We determine the pressure at which the lattice parameter c of TiNbO4 (P-4m2) reaches 5.098 Å within 0.005 Å, using r2SCAN calculations in the unnamed code. Within this study, simulations are restricted to 0, 1.5, 3 and 6 GPa.

We start at 6 GPa and obtain 5.055 Å. At this stage the result is too low. It is known that pressure usually shortens the lattice parameters. The search therefore moves to 1.5 GPa, which yields 5.127 Å. Following a straight line through the latest pair of runs points to roughly 3.3 GPa. The calculation at 3 GPa returns 5.101 Å. This lies within the tolerance of the target, so the search ends after three runs.